For NbAlPb2O6 (Pmm2), the in-plane stress depends on the biaxial strain in the (001) plane. The search seeks an in-plane stress of -5.163 GPa, within 0.500 GPa. The calculations use VASP with LDA. Runs can be made at -1.5, -0.75, +0.75 and +1.5 % only.

The first run is made at +0.75 %. The result is 2.489 GPa.

The last result was too high. In general, more stretching needs more tensile stress. This led to -0.75 % as the next setting, with a result of -2.518 GPa.

A linear estimate from the last two runs puts the target near -1.54 %. The closest setting is -1.5 %, which gives -5.092 GPa.

This is close enough to the target. The search took three runs in all.